Which of 12 films that contain niobium has a density of states near the Fermi level of 1.129 states/eV per atom, within 0.030 states/eV per atom? To answer this, we calculate the density of states near the Fermi level of one candidate after another with PBEsol in the unnamed plane-wave code.

Earlier work has established the mean nearest-neighbour distance of all candidates. The values are as follows.

```
candidate          crystal structure                    film  mean nearest-neighbour distance (Å)
Nb8In(110)                    I4/mmm                  13.9 Å                                2.778
TiNbSi4(010)                    Amm2                   7.0 Å                                2.466
HfTiNbN3(010)                   Imm2                   8.7 Å                                2.120
Nb2SbC(11-20)               P6_3/mmc                   6.6 Å                                2.300
Nb4WMo5(110)                  P4/mmm                   6.8 Å                                2.700
TaNb2N3(11-20)                 P-6m2                   8.8 Å                                2.138
Nb4C3(11-20)                    R-3m                   4.7 Å                                2.065
Nb10Bi6As9P5(010)                  –  8 Å, Bi at the surface                                2.558
Nb2AsP(010)                     Imm2                  15.3 Å                                2.520
NbNi4P2(001)                P4_2/mnm                   5.3 Å                                2.260
TiNbCN(010)                     C2/m                   6.1 Å                                2.045
NbPt8(001)                    I4/mmm                   3.9 Å                                2.639
```

Since earlier results for films that contain niobium show that a larger mean nearest-neighbour distance mostly accompanies a higher density of states near the Fermi level, we let the mean nearest-neighbour distance guide the choice.

The search starts at TiNbSi4(010), whose calculated density of states near the Fermi level is 0.503 states/eV per atom. The value lies below the target, which points to a crystal with a larger mean nearest-neighbour distance. For Nb8In(110), with 2.778 Å, the result is 1.154 states/eV per atom. This crystal is therefore the one sought, and the search ends here.